The task is to find, among 12 crystals that contain strontium, a crystal whose volume per atom is 34.58 Å³. A deviation of 1.00 Å³ is allowed. The calculations use PBE in the unnamed code, one crystal after another.

Each candidate comes with a known mean atomic mass, shown in the table.

```
candidate	structure	mean atomic mass (u)
Sr4Ta2O	P4mm	104.05
SrTiO3	Cmmm	36.70
SrWN2	P-3m1	74.87
Sr2Ca	P4mm	71.77
Sr2AlO	P6/mmm	54.56
SrSnS3	cubic perovskite	60.50
Sr2Tl3	Pm-3m	157.68
Sr2TeO	P-6m2	79.71
Sr3Pt	Cu3Au type	114.49
SrB2	P6/mmm	36.41
SrAlMo4	P4/mmm	83.07
SrW2	cubic Laves	151.77
```

What do earlier results tell us? For crystals that contain strontium, the volume per atom is mostly larger when the mean atomic mass is higher. We pick candidates with this in mind.

The search begins with Sr4Ta2O, which gives 32.25 Å³. The value is below the target. The next candidate should have a higher mean atomic mass. We take Sr3Pt, whose mean atomic mass is 114.49 u. The result is 34.00 Å³. This matches the target of 34.58 Å³, so this crystal is the answer.